## Tuning the band gap of YAlO3 (R32) through the pressure

The target for YAlO3 (R32) is a band gap of 4.109 eV, within 0.006 eV. The setting to find is the pressure, and PBE calculations in SIESTA are used for it. Keep in mind that runs are restricted to 0, 2, 4, 6 and 8 GPa.

At 4 GPa, the result is 4.085 eV. The value is below the target. To see which way the setting acts, we try 6 GPa and get 4.112 eV. So the setting is 6 GPa, giving 4.112 eV against a target of 4.109 eV. In total the search took two runs.